Among 9 crystals that contain lutetium, the one with a band gap of 3.0 eV, within 0.1 eV, was sought. The band gap was calculated for one candidate at a time at the PBE0 level with VASP 6.6.1. All calculations were performed on geometries previously relaxed with PBE. The table below summarizes the mean atomic mass of the candidates, which was known prior to the search.

| candidate | mean atomic mass (u) |
|---|---|
| LuGaIn2O6 (R3) | 57.0 |
| LuNbO4 (P-4m2) | 55.3 |
| Ba2LuNbO6 (Fm-3m) | 63.9 |
| Lu2MgSe4 (spinel) | 98.6 |
| LuScTa2O8 (P2) | 59.2 |
| LuFeBi2O6 (R3) | 74.5 |
| LuScO3 (P3m1) | 53.6 |
| LuIn3O6 (R3) | 61.5 |
| CsLuTeSe (Pmm2) | 128.6 |

Candidates were selected with the help of earlier results for crystals that contain lutetium, which show that a higher mean atomic mass mostly coincides with a smaller band gap.

The calculation for LuFeBi2O6, chosen as the first candidate, yielded 4.0 eV.

A crystal with a higher mean atomic mass was required, since the result was too high. For Lu2MgSe4, with 98.6 u, the calculation yielded 3.1 eV.

With this value, the crystal sought was found, and no further candidates were examined.